This experiment searches 10 crystals with the Heusler structure for an elastic constant C44 of 105.76 GPa, with a tolerance of 5.00 GPa. The elastic constant C44 of each candidate is obtained separately with r2SCAN in the unnamed code.

Values of volume per atom from earlier calculations are given for all candidates in the table below.

| candidate | volume per atom (Å³) |
|---|---|
| LiSc2Rh | 17.52 |
| Al2CoCu | 12.05 |
| Al2CoAg | 13.59 |
| LiIr2Si | 12.00 |
| Ac2ZnHg | 31.42 |
| Al2CoAu | 13.61 |
| AlFeCo2 | 11.32 |
| Al2CuRh | 13.15 |
| LiIn2Rh | 16.88 |
| LiCo2Si | 9.89 |

The choice is guided by earlier results for crystals with the Heusler structure: in most of them, a larger volume per atom is accompanied by a lower elastic constant C44.

The calculation of LiIn2Rh, as first candidate, yields 70.94 GPa.

Too low. Moving to a smaller volume per atom, the search takes LiIr2Si, whose volume per atom is 12.00 Å³, and obtains 124.42 GPa.

Joining the two latest results by a straight line places the target near a volume per atom of 13.70 Å³. Al2CoAu, with 13.61 Å³, is the nearest remaining candidate and yields 83.03 GPa.

Estimate (straight line through the last two results): volume per atom about 12.73 Å³. Nearest remaining: Al2CuRh (13.15 Å³). Result: 109.10 GPa.

That identifies the crystal in question, and the search stops here.